Choosing the strain along [010] under uniaxial stress that gives W3MoSe4S4 (Pm) a target minimum direct gap

The task in this exercise is to find the strain along [010] under uniaxial stress that brings the minimum direct gap of W3MoSe4S4 (Pm) to 1.286 eV, to within 0.004 eV, using r2SCAN+rVV10 as implemented in VASP 6.6.1. The crystal structures used here had previously been relaxed with PBE+D3(BJ). Calculations are available only at the following settings: -1.5, -0.75, 0, +0.75 and +1.5 %.

To start, we try 0 %, which gives 1.331 eV.

Because the result is too high and one run gives no direction, we add a run at +1.5 %, which yields 1.368 eV.

A straight line through the last two runs reaches the target at about -1.82 %. The nearest available setting is -1.5 %, which gives 1.284 eV.

Since this result is within the tolerance of the target, no further run is needed.